# Matching the density of InAuCl4 (C2/m) to a target through the pressure

At which pressure does the density of InAuCl4 (C2/m) reach 5.15 g/cm³, within 0.03 g/cm³? Calculations with PBE+D3(BJ) in VASP answer this. The calculations are limited to 0, 0.5, 1 and 2 GPa.

The run at 0 GPa comes first and gives 4.83 g/cm³.

0.5 GPa is run next, because the value is too low and pressure raises the density. It gives 5.01 g/cm³.

A straight line through the last two runs reaches the target near 0.89 GPa. The nearest available setting, 1 GPa, gives 5.14 g/cm³.

The result is within tolerance, which ends the search after three runs.